To find which of 12 crystals of three elements has a band gap of 0.940 eV within 0.200 eV, I calculated the band gap for one candidate at a time with PBE0 in the unnamed plane-wave code. Before these calculations, the structures had been relaxed with a different method, r2SCAN. The mean atomic mass of each candidate, known in advance, is listed here.

| candidate | structure | mean atomic mass (u) |
|---|---|---|
| Hf3GeO8 | P-43m | 61 |
| Sc3GaN4 | P4/mmm | 33 |
| ScAlO3 | R-3c | 24 |
| ZrSO | P4/nmm | 46 |
| Cs2MnS2 | Ibam | 77 |
| Cd5Se2S3 | R3m | 82 |
| HfTi3O8 | P-42m | 38 |
| Ga2In3As5 | Imm2 | 86 |
| GaInAs2 | P3m1 | 84 |
| Sr3Hf2O7 | I4/mmm | 61 |
| HgPbS2 | I4/mcm | 118 |
| KSbO3 | R-3 | 42 |

Among crystals of three elements, a higher mean atomic mass has mostly gone together with a smaller band gap in earlier results, and we can use that to pick candidates. The first candidate is ZrSO, and its band gap comes out at 2.363 eV. To bring the value down, the next candidate needs a higher mean atomic mass. That is Sr3Hf2O7, with 61 u, which gives 6.025 eV. That goes against the rule of thumb: Sr3Hf2O7 is further from the target, so the mean atomic mass alone doesn't decide it. We are above the target, so I chose HgPbS2, which has a higher mean atomic mass (118 u). The calculation gives 1.059 eV. So this crystal is the one, found after three runs.